**Screening elemental crystals for a desired Fermi velocity**

The aim is to identify which of 11 elemental crystals has a Fermi velocity of 13.181 ×10⁵ m/s, to within 0.400 ×10⁵ m/s. The Fermi velocity is calculated with RPBE in the unnamed plane-wave code, one candidate at a time.

Previous calculations have established the mean nearest-neighbour distance of each candidate. The table below presents these values.

| candidate | mean nearest-neighbour distance (Å) |
|---|---|
| Au (bcc) | 2.888 |
| Cu (fcc) | 2.596 |
| In (hcp) | 3.421 |
| Au (fcc) | 2.968 |
| In (bcc) | 3.359 |
| Ni (fcc) | 2.513 |
| Co (fcc) | 2.513 |
| Fe (bcc) | 2.479 |
| Nb (hcp) | 2.886 |
| Pd (fcc) | 2.815 |
| Ti (hcp) | 2.906 |

For elemental crystals, previous results suggest that the mean nearest-neighbour distance and the Fermi velocity tend to rise together: those with a larger mean nearest-neighbour distance mostly have a higher Fermi velocity. This serves as a guide in the present search.

As the first candidate, Co is calculated, yielding a Fermi velocity of 3.711 ×10⁵ m/s.

The result is below the target, which points to a crystal with a larger mean nearest-neighbour distance. For Au (fcc), with a mean nearest-neighbour distance of 2.968 Å, the value obtained is 13.156 ×10⁵ m/s.

With this result, the crystal sought has been found, the target of 13.181 ×10⁵ m/s having been met after two runs.